## Finding the shear strain between [1-100] and [11-20] at which La2O3 (P-3m1) attains a target band gap

I searched for the shear strain between [1-100] and [11-20] at which the calculated band gap of La2O3 (P-3m1) equals 5.33 eV within 0.01 eV. All runs used G0W0@PBE in VASP 6.6.1. I took the structures from an earlier relaxation with PBEsol. Only a fixed set of settings could be run, namely 0, +2.25, +4.5 and +6.75 %.

The starting point was 0 %, where the value came out as 5.40 eV. Since the first result, taken at the outermost setting, was too high, only one direction was left to explore. The next run used +2.25 % and returned 5.36 eV.

A straight line through the last two runs reaches the target at about +3.9 %. The nearest available setting is +4.5 %, and it gave 5.33 eV. This falls within the tolerance, and the search was complete.